## Determination of the biaxial strain in the (001) plane that sets the mean nearest-neighbour distance of ZnFeAsCl (Cm)

The aim is to find the biaxial strain in the (001) plane at which ZnFeAsCl (Cm) has a mean nearest-neighbour distance of 2.362 Å, within 0.002 Å. The mean nearest-neighbour distance is calculated with PBE+D3(BJ) in VASP. The available settings are restricted to -2.4, -1.2, 0, +1.2 and +2.4 %.

A first calculation at -1.2 % gives 2.369 Å. So far the result is too high. It is known that stretching a crystal usually moves its atoms apart. The next setting is therefore -2.4 %, and it yields 2.361 Å. The result matches 2.362 Å within the tolerance. The search ends here.